Candidates are taken from 13 films with (110) faces and calculated one by one with VASP 6.6.1 at the HSE06 level, until one has an ionisation energy within 0.10 eV of 5.07 eV. Before the property calculations, each structure was relaxed with PBE. The table lists the band gap of every candidate, taken from earlier calculations.

| candidate | crystal structure | film | band gap (eV) |
|---|---|---|---|
| ScAuSn(110) | half-Heusler | 4.6 Å | 0.758 |
| CaSe(110) | rock salt | 8.4 Å | 2.887 |
| YSc2GaN4(110) | – | 10 Å, Ga at the surface | 0.933 |
| Si7S12O2(110) | – | 14 Å, O at the surface | 4.313 |
| NaBr(110) | rock salt | 8.5 Å | 4.818 |
| AlP(110) | zinc blende | 11.7 Å | 1.996 |
| C(110) | diamond | 8.8 Å, H-capped | 2.826 |
| Si(110) | diamond | 17.4 Å, H-capped | 1.505 |
| AlSb(110) | zinc blende | 4.4 Å | 2.083 |
| Li2S(110) | antifluorite | 8.1 Å | 4.541 |
| YSc2InN4(110) | – | 10 Å, In at the surface | 1.009 |
| RbKAu2(110) | Heusler | 14.5 Å | 0.657 |
| KCl(110) | rock salt | 6.8 Å | 5.264 |

Among films with (110) faces, a larger band gap has mostly gone with a higher ionisation energy in earlier results, and the search uses this. First calculated: RbKAu2(110), with an ionisation energy of 3.45 eV. The result falls short of the target. The next choice, C(110), has a larger band gap of 2.826 eV and gives 3.76 eV. The value is too low. Si7S12O2(110), whose band gap is larger at 4.313 eV, is calculated next and gives 8.36 eV. Fitting a straight line to the last two points gives a band gap of about 3.249 eV. CaSe(110), at 2.887 eV, is the nearest match left. It yields 5.06 eV. The crystal sought has been found, after four runs.